### Search among crystals that contain chromium for a given density

Task: among 15 crystals that contain chromium, find one with a density of 7.631 g/cm³, within 0.300 g/cm³. Method: SevenNet-l3i5. Program: SevenNet 0.13.0. One candidate per run. Each candidate's mean atomic mass is already available:

```
candidate     structure  mean atomic mass (u)
CrMo7N8            P3m1                 52.23
Cr2MoO9            Cmmm                 28.66
Nd2VCrO6         P4/mmm                 48.74
ZrHfCrN3           P3m1                 60.62
NbCrCN           P4/mmm                 42.73
TaCrC2             R-3m                 64.24
Cr3Rh5             Amm2                 83.82
CrW3O12          P4/mmm                 49.72
CrMoO6             P4mm                 30.49
Cr6FeNi            Pm-3                 53.31
Cr2FeCoMo2B4       P2/m                 45.39
CrNi4              I4/m                 57.35
HfCrCN              R3m                 64.13
V4CrN5             I4/m                 32.58
CrAsP              C2/m                 52.63
```

The choice uses a trend seen before in crystals that contain chromium. Crystals of this kind with a higher mean atomic mass mostly have a higher density. The first candidate, ZrHfCrN3, gives 9.302 g/cm³. The result is too high. Next is a crystal with a lower mean atomic mass: CrW3O12, with 49.72 u. It gives 5.857 g/cm³. A straight line through the last two results puts the target at a mean atomic mass of about 55.33 u. Of the candidates left, Cr6FeNi comes nearest with 53.31 u, and it gives 7.705 g/cm³. This crystal meets the target. The search is complete.